Target electron affinity in films with (110) faces: candidate search

Target: an electron affinity of 3.791 eV, within 0.100 eV, among 10 films with (110) faces. Candidates are calculated one at a time with PBEsol in VASP 6.6.1. Band gap from earlier calculations, by candidate:

| candidate | crystal structure | film | band gap (eV) |
|---|---|---|---|
| Ta2O5(110) | Cmmm | 11.1 Å | 2.347 |
| Rb2Se3(110) | Cmc2_1 | 6.2 Å | 1.340 |
| BAs(110) | zinc blende | 22.0 Å | 0.185 |
| ZrSiO4(110) | I4_1/amd | 9.4 Å | 4.281 |
| NbCoO4(110) | C2/m | 7.2 Å | 0.237 |
| SnSe2(110) | I-42d | 8.2 Å | 1.123 |
| TiSiO4(110) | Imm2 | 9.7 Å | 0.855 |
| SiCO4(110) | C222_1 | 4.4 Å | 6.295 |
| ZnO(110) | zinc blende | 11.3 Å | 1.044 |
| HfTiO4(110) | Pmc2_1 | 3.6 Å | 3.811 |

Among films with (110) faces, a larger band gap mostly goes with a smaller electron affinity, according to earlier results. The search uses this.

Candidate 1, SnSe2(110): electron affinity 4.813 eV.

A candidate with a larger band gap should bring the value down. The next one is Ta2O5(110), whose band gap is 2.347 eV, and it gives 4.202 eV.

Linear estimate: target at band gap ≈ 3.170 eV. The closest remaining candidate, HfTiO4(110) at 3.811 eV, gives 3.668 eV.

The search ended without a match. The results so far and the search rule place the wanted band gap between 2.347 eV and 3.811 eV. No untried candidate falls in that range. The closest result was for HfTiO4(110), at 3.668 eV.